### Finding a wanted transverse speed of sound among crystals that contain aluminium

We search 13 crystals that contain aluminium for one with a transverse speed of sound of 3.1 km/s, within 0.1 km/s. Each candidate is calculated in turn with PET-OMat-S in UPET 0.3.1. Each candidate's mean atomic mass is available in advance, as listed below.

| candidate | structure | mean atomic mass (u) |
|---|---|---|
| Y5Al3N8 | C2/m | 39.85 |
| AlBSb2 | P-4m2 | 70.33 |
| Al2Se2S | Imm2 | 48.79 |
| Al2CoRh | C2/m | 53.95 |
| Al5CoNi2PtRu | Amm2 | 60.74 |
| TiAlWC | P6_3mc | 67.67 |
| Al2SbAs | Pca2_1 | 62.66 |
| Nb3AlAgMo3 | Pmm2 | 87.68 |
| AlCuRh | P3m1 | 64.48 |
| Al3GaIn2P6 | P3m1 | 47.18 |
| Al5CoNiPt2Ru | Amm2 | 74.38 |
| Al3Ga3AsN5 | Cm | 36.26 |
| AlSb2P3 | P-3m1 | 60.57 |

Among crystals that contain aluminium, a higher mean atomic mass has in earlier results mostly gone with a lower transverse speed of sound, and we use this to pick the next candidate.

For Al2SbAs, the first candidate, the transverse speed of sound is 2.9 km/s. We need a higher value, so we choose AlSb2P3 with its lower mean atomic mass of 60.57 u. It gives 2.9 km/s. This is too low, so we go to a crystal with a lower mean atomic mass: Al2CoRh, whose mean atomic mass is 53.95 u. It gives 3.1 km/s. The search ends here, since this crystal is the one sought.